### Matching a set value of effective electron mass in a screen of crystals that contain gallium

The search concerned 10 crystals that contain gallium. An effective electron mass of 0.441 mₑ, with a tolerance of 0.010 mₑ, was to be found, and the candidates were calculated one at a time at the PBEsol level with Quantum ESPRESSO. The table below gives the band gap of each candidate, as obtained in earlier calculations.

| candidate | structure | band gap (eV) |
|---|---|---|
| AlGa2Sb2As | C222_1 | 0.37 |
| Ga3BP4 | P-43m | 1.12 |
| AlGa3InAs5 | Imm2 | 0.36 |
| GaBPN | P3m1 | 0.45 |
| YGa2InO6 | R3 | 2.51 |
| GaIn2P3 | Imm2 | 0.79 |
| Ga2B3N5 | Cm | 2.85 |
| AlGa2P3 | P6_3mc | 1.31 |
| AlGa2Sb3 | Imm2 | 0.45 |
| Ga5As4P | R3m | 0.62 |

Earlier results for crystals that contain gallium show that those with a larger band gap mostly have a larger effective electron mass. This is used to guide the choice of candidates. A first calculation for Ga5As4P gave 0.042 mₑ. A result below the target was obtained, so Ga2B3N5 was selected, having a larger band gap of 2.85 eV. The calculation gave 0.437 mₑ. This crystal meets the tolerance and is recorded as the result of the search, which required two runs.